# Volume per atom among crystals of space group P6/mmm

Among 11 crystals of space group P6/mmm, one is sought whose volume per atom equals 10.38 Å³, to within 0.50 Å³. Candidates are calculated one after another with PET-MAD-S 1.6, using UPET.

The mean atomic mass of each candidate is already known and is listed in the following table.

| candidate | mean atomic mass (u) |
|---|---|
| NbB2 | 38 |
| NbGa2 | 77 |
| LuRu3Si2 | 89 |
| RhPb | 155 |
| NbAl2 | 49 |
| KAs4BrO6 | 43 |
| Li2Pd | 40 |
| LaGa2 | 93 |
| ZrBe5 | 23 |
| PtSn | 157 |
| AlB2 | 16 |

For crystals of space group P6/mmm, the mean atomic mass and the volume per atom have been found to rise together in most cases, which informs the selection of the next candidate. Starting with LaGa2, the calculated volume per atom amounts to 23.67 Å³. This result is too high, so a crystal with a lower mean atomic mass is taken next: AlB2, whose mean atomic mass is 16 u. It gives 8.37 Å³. A linear estimate from the last two results puts the target near a mean atomic mass of 26 u. Of the candidates still available, ZrBe5, at 23 u, is closest, and its calculation yields 10.38 Å³. This crystal is therefore the one sought, and the search concludes.